Finding the share of Si replaced by Ge at which NiPdIr2Si4 (Pm) has the desired lattice parameter b

Calculations with MACE-MPA-0, run in MACE, are used to find the share of Si replaced by Ge that gives NiPdIr2Si4 (Pm) a lattice parameter b of 3.505 Å within 0.004 Å. The runs are restricted to the settings 0, 25, 50, 75 and 100 %. Intermediate values cannot be computed.

A first run is made at 100 %. It gives 3.596 Å. The first value, obtained at the extreme setting, exceeds the target. Only one side is left open, and the next run, with 50 %, gives 3.497 Å. The runs at 50 % and 100 % lie on either side of the target. The next run, at 75 %, gives 3.507 Å. This agrees with the target of 3.505 Å within the tolerance. The search stops.